## Selecting from films that contain gallium by band gap

Which of the 10 films that contain gallium has a band gap of 1.4 eV, within 0.1 eV? We calculate the band gap of one candidate after another with PBE in the unnamed code.

Earlier calculations provide the mean nearest-neighbour distance for each of the candidates, which we collect in the table below.

| candidate | crystal structure | film | mean nearest-neighbour distance (Å) |
|---|---|---|---|
| BaCaGa4P4(11-20) | P-3m1 | 5.9 Å | 2.4775 |
| Ga6Sb2AsP3(100) | C2 | 12.3 Å | 2.4395 |
| GaP(10-10) | wurtzite | 10.1 Å | 2.3382 |
| Ga4SbAsP2(11-20) | R3m | 4.1 Å | 2.3768 |
| GaInSbP(11-20) | R3m | 8.6 Å | 2.5322 |
| ZrGa3(100) | I4/mmm | 10.0 Å | 2.7515 |
| LuGaO3(11-20) | R3c | 10.8 Å | 1.9496 |
| Ca3Al2GaSb(100) | Imm2 | 8.6 Å | 2.8487 |
| Mn2AlGa(110) | Pmmm | 6.5 Å | 2.6175 |
| Ga2SbAs(11-20) | R3m | 6.4 Å | 2.5322 |

For films that contain gallium, earlier results indicate that the mean nearest-neighbour distance and the band gap mostly move in opposite directions, with a larger mean nearest-neighbour distance going with a smaller band gap. We let this guide the search. We start with Ga2SbAs(11-20) and obtain a band gap of 0.2 eV. Since the result is below the target, we turn to a crystal with a smaller mean nearest-neighbour distance, namely GaP(10-10) (2.3382 Å). It gives 1.5 eV. This crystal satisfies the target of 1.4 eV, which ends the search.